Calculations with PBE, run in the unnamed plane-wave code, were set up to find the biaxial strain in the (001) plane at which the density of In3Cu2Ag5 (Pm) reached 8.967 g/cm³, give or take 0.020 g/cm³. Only a fixed set of settings was available for the simulations: -3, -1.5, 0, +1.5 and +3 %.

A first calculation at 0 % yielded 8.739 g/cm³. The value so far was too low. Since stretching a crystal usually lowers its density, the next run used -1.5 %, which gave 8.859 g/cm³. Drawing a straight line through the two latest results suggested about -2.9 %. The nearest setting, -3 %, gave 8.964 g/cm³. That settled it. The result lay within the tolerance, and three runs had been enough.